Our task is to find the share of N replaced by P for which the volume per atom of YAl3N4 (Cm) comes to 15.224 Å³, allowing a deviation of 0.500 Å³. The calculations are done with PBE in VASP 6.6.1. Keep in mind that the search is limited to the settings 0, 25, 50, 75 and 100 %, because runs can only be carried out at these.

The first run, at 75 %, gives 19.835 Å³. This is too high, and a single run does not tell us which way to go. So we make a second run, at 25 %, which gives 14.302 Å³. Since the target falls between what we got at 25 % and at 75 %, the next run is at 50 %, in between. The result is 16.696 Å³. The search ends without a setting that meets the target. The target of 15.224 Å³ lies between the results for 25 % and 50 %, which are neighbouring settings, but neither result is within the tolerance. The closer of the two is 25 %, with 14.302 Å³. A straight line between the two results reaches the target at about 35 %.